Among 8 crystals of space group P1, which one has a minimum direct gap of 1.51 eV, within 0.08 eV? I find out with PBE calculations in VASP, one crystal at a time. Before starting, I list the formation energy of the candidates, which earlier calculations have already provided.

\begin{tabular}{lr}
\hline
candidate & formation energy (eV/atom) \\
\hline
ScAl5WO12 & -2.80 \\
GaInSiGeO7 & -1.95 \\
Si5Ge7P16 & 0.07 \\
Si2GeSn3S12 & -0.34 \\
Si2GeSn3Se12 & -0.26 \\
Al7Sb3As3P & -0.34 \\
Si2GeSn3O12 & -1.85 \\
Li3TaTe4O12 & -1.60 \\
\hline
\end{tabular}

Among crystals of space group P1, earlier results show that a higher formation energy mostly comes with a smaller minimum direct gap. So I use the formation energy to decide which candidate to try.

For GaInSiGeO7, the first candidate, I get a minimum direct gap of 2.60 eV.

The result is above the target. I therefore choose Al7Sb3As3P, with a higher formation energy of −0.34 eV/atom, and get 1.53 eV.

So this crystal is the one I wanted, and I stop here.